Which of 11 crystals of space group I-42m has a band gap of 2.3 eV, within 0.2 eV? We calculate the band gap with HSE06 in the unnamed code, one candidate at a time. The calculations start from crystal structures that r2SCAN has already relaxed. For each candidate, the table gives the known mean atomic mass.

<table>
<tr><th>candidate</th><th>mean atomic mass (u)</th></tr>
<tr><td>ZnAu2SnTe4</td><td>136.1</td></tr>
<tr><td>ZnGa2GeN4</td><td>41.7</td></tr>
<tr><td>Cu3SbTe4</td><td>102.8</td></tr>
<tr><td>LaYGa2O6</td><td>46.3</td></tr>
<tr><td>ZnGa2SiN4</td><td>36.1</td></tr>
<tr><td>Ag3PS4</td><td>60.4</td></tr>
<tr><td>ZnAu2SiS4</td><td>77.0</td></tr>
<tr><td>CdAg2SiTe4</td><td>108.3</td></tr>
<tr><td>CdAg2SnSe4</td><td>95.3</td></tr>
<tr><td>CdAg2GeTe4</td><td>113.9</td></tr>
<tr><td>ZnGa2SnN4</td><td>47.4</td></tr>
</table>

Earlier results for crystals of space group I-42m show that those with a higher mean atomic mass mostly have a smaller band gap. We use this to guide the choice.

The first candidate is ZnGa2GeN4. It gives 3.0 eV. Since the value lies above the target, we move to a higher mean atomic mass and take Ag3PS4, at 60.4 u. It yields 2.2 eV. So this is the crystal we want. The search takes two runs in total.